The question was which of these 11 crystals of space group P3m1 has a Fermi velocity of 3.156 ×10⁵ m/s, give or take 0.200 ×10⁵ m/s. I ran the candidates one by one with r2SCAN in VASP 6.6.1.

Each candidate's mean atomic mass was already available:

| candidate | mean atomic mass (u) |
|---|---|
| TaWC | 125.6 |
| NiSnN2 | 51.4 |
| TaCrCN | 64.7 |
| CaGeCO | 35.2 |
| ZnCuO2 | 40.2 |
| VMoC | 53.0 |
| HfGeSnC | 95.5 |
| WMoN2 | 77.0 |
| InNiAuSn | 122.3 |
| AlCoCuIr | 85.4 |
| NbWCN | 75.7 |

Among crystals of space group P3m1, a higher mean atomic mass mostly goes with a higher Fermi velocity. That guides the choice here.

1. The first run was for CaGeCO. It gave a Fermi velocity of 1.719 ×10⁵ m/s.
2. Too low. Next was VMoC, with a higher mean atomic mass of 53.0 u. The result was 4.842 ×10⁵ m/s.
3. Drawing a straight line through the last two points gives a mean atomic mass of roughly 43.4 u. ZnCuO2, at 40.2 u, is the nearest one left. It gave 2.213 ×10⁵ m/s.
4. A linear estimate from the last two results points to a mean atomic mass near 44.8 u. The closest remaining candidate is NiSnN2 (51.4 u). The result was 3.250 ×10⁵ m/s.

This one fits, so I stopped here.